PBE calculations in Quantum ESPRESSO, one candidate at a time, seek a density of 5.188 g/cm³ (within 0.200 g/cm³) among 13 crystals that contain nitrogen. The candidates, with their known mean atomic mass:

| candidate | mean atomic mass (u) |
|---|---|
| YBe2BrN2 (P-6m2) | 36 |
| La2AsN (P3m1) | 92 |
| Ga3InSbN3 (Pmm2) | 61 |
| ZnSnN2 (R3m) | 53 |
| RbTiCuN2 (P-4m2) | 45 |
| Sc3Ga2N5 (Immm) | 34 |
| ZrTaCN (R3m) | 75 |
| ZrNb2Ru2N5 (Imm2) | 55 |
| HfV2MoN4 (P2/m) | 54 |
| Ti3NbN4 (Pm-3m) | 37 |
| Sc2GaInN4 (P2/m) | 41 |
| HfNbCN (P4/mmm) | 74 |
| W2MoN3 (P3m1) | 84 |

The choice is guided by earlier results for crystals that contain nitrogen: where the mean atomic mass is higher, the density is mostly higher as well. The first candidate is W2MoN3, with a density of 11.806 g/cm³. Too high. Next is Sc3Ga2N5, whose mean atomic mass is lower at 34 u, giving 5.289 g/cm³. The value falls inside the tolerance, so the search stops with this crystal.